Finding the pressure that brings Bi2AsSeCl (I-4m2) to a chosen lattice parameter a

At which pressure does the lattice parameter a of Bi2AsSeCl (I-4m2) reach 4.5072 Å, within 0.0030 Å? Calculations with PBEsol in VASP 6.6.1 answer this. Each candidate setting must come from this list: 0, 0.5, 1 and 2 GPa.

The first run, at 0 GPa, gives 4.5245 Å.

So far the result is too high, and physics points the way: pressure usually shortens the lattice parameters. The search therefore tries 1 GPa and obtains 4.4924 Å.

Drawing a straight line through the two latest points puts the target near 0.54 GPa. At 0.5 GPa, the nearest setting we can use, the value is 4.5081 Å.

The value falls inside the tolerance around the target, which ends the search after three runs.